Which biaxial strain in the (001) plane gives YIr2 (cubic Laves) a strain normal to the plane of 0.564 %, within 0.100 %? Runs with PBEsol in VASP settle it. Runs are possible only at the following settings: -1, -0.5, +0.5 and +1 %.

First run: +0.5 %, result −0.527 %.

−0.5 % comes next, because a crystal that is stretched in a plane usually gets thinner across it and the value so far is too low. It gives 0.534 %.

The result lies within the tolerance, so no further run is needed.